## A search through crystals that contain carbon for a given formation energy

One of 17 crystals that contain carbon is wanted with a formation energy of -1.3973 eV/atom, within 0.1000 eV/atom. Candidates are calculated one at a time with PBEsol, using SIESTA 5.4.2.

Earlier calculations already provide the volume per atom of each candidate, listed in the table below.

```json
[
  {"candidate": "In4SeC2S", "structure": "I-4", "volume per atom (Å³)": 21.4},
  {"candidate": "LiZnC12", "structure": "P6/mmm", "volume per atom (Å³)": 11.6},
  {"candidate": "TiSiC2", "structure": "R3m", "volume per atom (Å³)": 11.7},
  {"candidate": "HfWC2", "structure": "R-3m", "volume per atom (Å³)": 11.1},
  {"candidate": "Ge3Sn4C3", "structure": "Imm2", "volume per atom (Å³)": 20.2},
  {"candidate": "ZrSi5C6", "structure": "P31m", "volume per atom (Å³)": 11.3},
  {"candidate": "GeSnPb6C4", "structure": "C2", "volume per atom (Å³)": 23.8},
  {"candidate": "Ti3CN2", "structure": "Immm", "volume per atom (Å³)": 9.6},
  {"candidate": "Al2CO", "structure": "P-6m2", "volume per atom (Å³)": 10.6},
  {"candidate": "Al6C5", "structure": "C2/m", "volume per atom (Å³)": 10.7},
  {"candidate": "Ti3Ta2CN4", "structure": "Cm", "volume per atom (Å³)": 10.2},
  {"candidate": "Ca3HfAs2C", "structure": "P-6m2", "volume per atom (Å³)": 23.5},
  {"candidate": "Ge2Pb9C", "structure": "P3m1", "volume per atom (Å³)": 34.6},
  {"candidate": "TaNb5C5", "structure": "Cm", "volume per atom (Å³)": 12.0},
  {"candidate": "SiC", "structure": "wurtzite", "volume per atom (Å³)": 10.5},
  {"candidate": "Ti2GaC", "structure": "P6_3/mmc", "volume per atom (Å³)": 13.4},
  {"candidate": "Sn3Pb2C5", "structure": "C2", "volume per atom (Å³)": 17.3}
]
```

Among crystals that contain carbon, the volume per atom and the formation energy tend to rise together in earlier results, so a larger volume per atom points to a higher formation energy. This helps decide where to look.

To start with, Sn3Pb2C5 is calculated and gives 1.0947 eV/atom. Being too high, the result points towards a smaller volume per atom, so Ti3CN2 is tried next. Its volume per atom is 9.6 Å³, and it yields -1.8120 eV/atom. Drawing a straight line through the two latest results suggests a volume per atom of roughly 10.7 Å³. The nearest remaining candidate is Al6C5, at 10.7 Å³, which yields 0.2582 eV/atom. The value lies above the target. A smaller volume per atom is needed, and Ti3Ta2CN4, with 10.2 Å³, gives -1.4101 eV/atom. That falls inside the tolerance, so this is the crystal the search set out to find.